## Strain along [001] under uniaxial stress as a means of setting the minimum direct gap of PbTiO3 (P4mm)

This study identifies, by calculation, the strain along [001] under uniaxial stress required for the minimum direct gap of PbTiO3 (P4mm) to equal 2.22 eV within 0.02 eV. All runs use PBEsol as implemented in FLEUR MaX-R8.1. Runs are available exclusively at -4.5, -3, -1.5 and 0 %, and no intermediate settings were examined.

The first calculation, at 0 %, gives 2.35 eV. With the extreme setting yielding an excessive value in the first run, the remaining candidates all lie on a single side. The subsequent calculation at −3 % returns 2.08 eV. The last two runs, joined by a straight line, indicate a setting of about −1.4 %. The nearest available choice is −1.5 %, returning 2.22 eV. The result agrees with 2.22 eV to within the tolerance, so the search ends here, after three runs in total.